# HfSiGe2O8 (Pm): adjusting biaxial strain in the (001) plane to obtain a required minimum direct gap

The minimum direct gap of HfSiGe2O8 (Pm) is to be brought to 3.500 eV, within 0.007 eV, by adjusting the biaxial strain in the (001) plane. All runs use r2SCANh in the unnamed code. Prior to these calculations, all structures were relaxed using PBEsol. The runs were restricted to -1.6, -0.8, 0, +0.8 and +1.6 %, and no other settings can be evaluated.

At 0 %, the initial calculation yields 3.435 eV. The value falls short of the target, and one run alone does not indicate the direction of change. A second run at -1.6 % yields 3.499 eV. This meets the target within the tolerance. The search concludes after two runs.